Target for this search: an electron affinity of 3.138 eV for Sc3InN4 (P4/mmm), within 0.010 eV, set by choosing the thickness of a film with (110) faces. The runs are done with LDA in SIESTA. Relaxation of the structures had been done with PBE before this step. We can run the calculations at 4.6, 6.8, 9.1 and 11.4 Å, and at no other settings.

The first run, at 11.4 Å, gives 3.314 eV. Starting from an end setting gave a result that is too high. The search therefore proceeds in the one direction left open, to 6.8 Å, where the result is 3.068 eV. With the target between the values at 6.8 Å and 11.4 Å, a run at 9.1 Å follows, giving 3.138 eV. That is close enough to 3.138 eV, and the search stops after three runs.